The question is which of 13 crystals of space group P4/mmm that contain sulfur has a bulk modulus of 65.7 GPa, within 3.0 GPa. It is answered by calculating the bulk modulus of the candidates one by one, with PBEsol in VASP.

The table below gives the mean nearest-neighbour distance for each candidate, as obtained in earlier calculations.

```json
[
  {"candidate": "TlCu4S3", "mean nearest-neighbour distance (Å)": 2.422},
  {"candidate": "CaSn3Se2S2", "mean nearest-neighbour distance (Å)": 2.918},
  {"candidate": "CdPtS2", "mean nearest-neighbour distance (Å)": 2.578},
  {"candidate": "Pt2SeS", "mean nearest-neighbour distance (Å)": 2.549},
  {"candidate": "Li5AgSO2", "mean nearest-neighbour distance (Å)": 2.014},
  {"candidate": "Ge2SeS", "mean nearest-neighbour distance (Å)": 2.729},
  {"candidate": "Na4SeS", "mean nearest-neighbour distance (Å)": 2.852},
  {"candidate": "SeS", "mean nearest-neighbour distance (Å)": 2.643},
  {"candidate": "Y2PS", "mean nearest-neighbour distance (Å)": 2.762},
  {"candidate": "Pb2TeS", "mean nearest-neighbour distance (Å)": 3.098},
  {"candidate": "Pb2SeS", "mean nearest-neighbour distance (Å)": 3.004},
  {"candidate": "SrAlS2F", "mean nearest-neighbour distance (Å)": 2.332},
  {"candidate": "HgPbS2", "mean nearest-neighbour distance (Å)": 2.832}
]
```

Earlier results for crystals of space group P4/mmm that contain sulfur show that those with a larger mean nearest-neighbour distance mostly have a lower bulk modulus. This is used to guide the choice of the next candidate.

The search is started with Pt2SeS. Its bulk modulus comes out as 163.5 GPa. A larger mean nearest-neighbour distance should bring the value down, so Pb2TeS is chosen, with 3.098 Å. Its result is 51.3 GPa. From the last two results, a straight line suggests a mean nearest-neighbour distance of about 3.028 Å. The candidate closest to this is Pb2SeS, with 3.004 Å, and a value of 56.5 GPa is found. By a linear estimate through the last two points, a mean nearest-neighbour distance of about 2.838 Å would be needed. Of the candidates not yet calculated, HgPbS2 comes nearest, at 2.832 Å, and its result is 66.2 GPa. With this crystal the target is reached, so no further candidates need to be calculated.